We wish to know the biaxial strain in the (0001) plane at which the volume per atom of AlAgTe2 (P-3m1) comes to 25.1 Å³, give or take 0.1 Å³. Calculations with PBEsol, carried out in SIESTA 5.4.2, will settle the question. The calculations can be carried out only at the following settings: -1.5, 0, +1.5 and +3 %.

The opening run is made at +1.5 %, and it returns 24.8 Å³. As the current value is too low and stretching a crystal usually gives it more volume, the search moves to +3 %. This gives 25.1 Å³. The target is reached at +3 %, where the value is 25.1 Å³, after two runs.